Among 9 crystals that contain oxygen, the one with a density of 5.8 g/cm³ is to be found, to within 0.1 g/cm³. The candidates are calculated one at a time in SevenNet with SevenNet-l3i5.

The following table lists the mean atomic mass of each candidate, which is already known.

\begin{tabular}{lrr}
\hline
candidate & structure & mean atomic mass (u) \\
\hline
Ce2ZrCoO6 & Fm-3m & 52.6 \\
Ce2AlRuO6 & P4/mmm & 50.4 \\
SrCuBiO3 & Cmcm & 68.0 \\
Zr2NbSiO8 & Cmmm & 36.0 \\
AlAuHgO4 & R3m & 69.8 \\
Zr3HfO8 & P-4m2 & 48.3 \\
Y4Zr3HfO14 & R-3m & 46.9 \\
SrHfTiSnO6 & Pmm2 & 52.9 \\
HfTiNbVO8 & Cm & 41.5 \\
\hline
\end{tabular}

Earlier results for crystals that contain oxygen show that those with a higher mean atomic mass mostly have a higher density. This is used to guide the choice of the next candidate.

1. The search is started with Zr2NbSiO8. Its density comes out as 5.1 g/cm³.
2. The value is too low. The next candidate is therefore HfTiNbVO8, whose mean atomic mass of 41.5 u is higher, and 5.3 g/cm³ is found for it.
3. The next candidate is chosen with a straight line through the last two results, which meets the target at a mean atomic mass of about 55.2 u. This is closest to SrHfTiSnO6 (52.9 u), which gives 6.4 g/cm³.
4. From the last two results, a straight line suggests a mean atomic mass of about 46.7 u. The candidate closest to this is Y4Zr3HfO14, with 46.9 u, and a value of 5.8 g/cm³ is found.

This result lies within the tolerance, and the search among the crystals is stopped here after four runs.